Our goal is a minimum direct gap of 0.87 eV, within 0.06 eV, among 9 crystals of space group Cmc2_1. We run r2SCAN in the unnamed code on one candidate at a time.

The table below lists the volume per atom of each candidate, taken from earlier calculations.

| candidate | volume per atom (Å³) |
|---|---|
| Ag2GeTe3 | 31.4 |
| MgCd2Se3 | 28.0 |
| Ga2BP3 | 16.9 |
| Ag2SiTe3 | 30.5 |
| Ga3PN2 | 13.9 |
| Cu2GeSe2S | 20.4 |
| Ag2SnTe2Se | 31.6 |
| Ag2SnTe3 | 33.7 |
| Sr2ZnAsP | 26.3 |

The choice is guided by what earlier results show for crystals of space group Cmc2_1: where the volume per atom is larger, the minimum direct gap is mostly smaller.

1. Our first candidate, Ag2GeTe3, gives a minimum direct gap of 0.32 eV.
2. We are below the target. The next crystal, Sr2ZnAsP, has a smaller volume per atom (26.3 Å³) and gives 0.91 eV.

That matches the target within the tolerance, and the search ends with this crystal.